## Setting the product of resistivity and mean free path of Al2Au (antifluorite) by varying the pressure

Calculations with PBEsol in VASP 6.6.1 are used to find a pressure for Al2Au (antifluorite). At that setting, the product of resistivity and mean free path should equal 9.72 ×10⁻¹⁶ Ω m² within 0.04 ×10⁻¹⁶ Ω m². Calculations are available only at the following settings: 0, 5, 10 and 20 GPa.

The first setting is 0 GPa. It gives 10.16 ×10⁻¹⁶ Ω m². The value from the first run is too high. That run used the outermost setting, so nothing lies further in that direction. We therefore turn to 5 GPa, and obtain 9.89 ×10⁻¹⁶ Ω m². A linear estimate from the last two results points to about 8.1 GPa. We take the closest setting, 10 GPa, and obtain 9.74 ×10⁻¹⁶ Ω m². That value falls within the tolerance, and the search stops here.